### The Fermi velocity of CrSe (NiAs type) as a function of shear strain between [1-100] and [0001]

For CrSe (NiAs type), we search for the shear strain between [1-100] and [0001] that gives a Fermi velocity of 3.297 ×10⁵ m/s within 0.006 ×10⁵ m/s. The runs use PBE in Quantum ESPRESSO 7.5. Calculations are available only at 0, +1.8, +3.6 and +5.4 %.

The search begins at 0 %, with a result of 3.417 ×10⁵ m/s. The search began at an end of the available settings. That result exceeds the target. The next candidate is +1.8 %, on the only side left. It yields 3.386 ×10⁵ m/s. Drawing a straight line through the last two results points to about +7.0 %. At the nearest setting, +5.4 %, the result is 3.294 ×10⁵ m/s. The tolerance is met, and the search ends here.